# Searching among films that contain nitrogen for a chosen electron affinity

This search runs through 10 films that contain nitrogen, one calculation at a time, until one has an electron affinity of 4.081 eV, within 0.080 eV. All calculations use WC in GPAW. The atomic positions and cell shapes come from an earlier relaxation with PBEsol, a different method from the one used for the values themselves. The starting point is the band gap of each candidate, which earlier calculations have already supplied:

\begin{tabular}{lrrr}
\hline
candidate & crystal structure & film & band gap (eV) \\
\hline
Si2GeN4(010) & P2\_1/m & 4.4 Å & 0.675 \\
B3P2N(110) & – & 10 Å, N at the surface & 0.664 \\
Sc2AlN3(001) & Immm & 18.3 Å & 0.597 \\
ScAlInN3(010) & Imm2 & 8.9 Å & 1.602 \\
GaAlN2(11-20) & R3m & 9.4 Å & 2.111 \\
In3SbPN(11-20) & P3m1 & 4.0 Å & 1.489 \\
GaInN2(010) & – & 12 Å, In at the surface & 0.557 \\
AlBPN(11-20) & R3m & 4.7 Å & 0.429 \\
AlGaPN(11-20) & P3m1 & 5.2 Å & 1.294 \\
AlBN2(11-20) & P3m1 & 5.7 Å & 2.373 \\
\hline
\end{tabular}

Previous results for films that contain nitrogen point to a pattern. Those with a larger band gap tend to have a smaller electron affinity, and this pattern steers the search. For GaInN2(010), tried first, the electron affinity is 4.614 eV. The result is above the target. Turning to a crystal with a larger band gap, we pick Si2GeN4(010) (0.675 eV) and get 5.150 eV. Contrary to what the band gap suggested, Si2GeN4(010) takes the result further from the target. The rule of thumb has its limits, and we carry on. To bring the value down toward the target, we take ScAlInN3(010), with a larger band gap of 1.602 eV. Its result is 2.832 eV. A linear estimate from the two latest results suggests a band gap of roughly 1.103 eV. Among those not yet tried, AlGaPN(11-20) is nearest, with 1.294 eV. Its result is 4.068 eV. With this, the target of 4.081 eV is met within the tolerance, and the search among the crystals is over.